## Which crystal fits? A target band gap among crystals of four elements

The task is to find a crystal among 9 crystals of four elements whose band gap is 0.8 eV. A deviation of 0.1 eV is allowed. We calculate one candidate after another with WC in FLEUR. The atomic positions and cells had already been relaxed with PBE. For all candidates, the mean atomic mass is known in advance. It is listed below.

```
candidate,mean atomic mass (u)
LuScAl2O6 (Pmma),36.99
TiNbW2O8 (Cmm2),53.04
Nb2InAsS4 (P-3m1),62.97
Sc2GaInO6 (P-3m1),37.04
Zr2Co2SbP (R3m),75.51
InAgSi2O6 (I-42m),37.49
FeNiPdPt (Pmm2),104.01
HfTiCN (P4/mmm),63.09
Sr2HfTiO6 (I4/m),49.76
```

Earlier results for crystals of four elements show a trend. Those with a higher mean atomic mass mostly have a smaller band gap. We use this to choose the next candidate. The first candidate is TiNbW2O8. Its band gap comes out as 0.0 eV. We are below the target. Next is InAgSi2O6, with a lower mean atomic mass of 37.49 u. Its result is 0.2 eV. This is too low. So we pick a crystal with a lower mean atomic mass: LuScAl2O6, with 36.99 u. It gives 3.7 eV. Too high. We move to a higher mean atomic mass and choose Sc2GaInO6 (37.04 u). The result is 1.9 eV. Look at the range of mean atomic mass that the search points to. It runs from 37.04 u to 37.49 u. This range follows from the results so far and from the rule that guided the search. None of the remaining candidates lies in it. Of all crystals tried in the four runs, InAgSi2O6 came nearest, at 0.2 eV. So the search ends without finding the wanted crystal.